Tuning the volume per atom of Si2GeSnO8 (Cmm2) by strain along [100] under uniaxial stress

It is to be determined at which strain along [100] under uniaxial stress the volume per atom of Si2GeSnO8 (Cmm2) reaches 9.46 Å³, within 0.01 Å³. This is answered by calculations with PBE in VASP 6.6.1. The available settings are limited to -3, -2, -1 and 0 %, and no runs are possible at other values.

The search is started at 0 %, where 9.53 Å³ is found. So far the result is too high. It is known that stretching a crystal usually gives it more volume. The search is therefore moved to −2 %, and 9.39 Å³ is obtained. A straight line through the last two runs reaches the target at about −1.0 %. The nearest available setting, −1 %, is used next and gives 9.46 Å³. The target is thereby met within the tolerance, so no further runs are made.